For Sr2HfTiO6 (P4/mmm), I'm looking for the pressure that gives a mean nearest-neighbour distance of 2.144 Å ± 0.002 Å, using SevenNet-l3i5 in SevenNet. The runs are limited to the following settings: 0, 3, 6 and 12 GPa.

Starting at 12 GPa gives 2.112 Å. The value so far is too low. Since pressure usually brings the atoms closer together, the next run goes to 6 GPa, which gives 2.132 Å. The last two runs, joined by a straight line, hit the target at roughly 2.4 GPa. 3 GPa is the nearest setting I can use, and it gives 2.144 Å. That is within the tolerance, so the search stops here.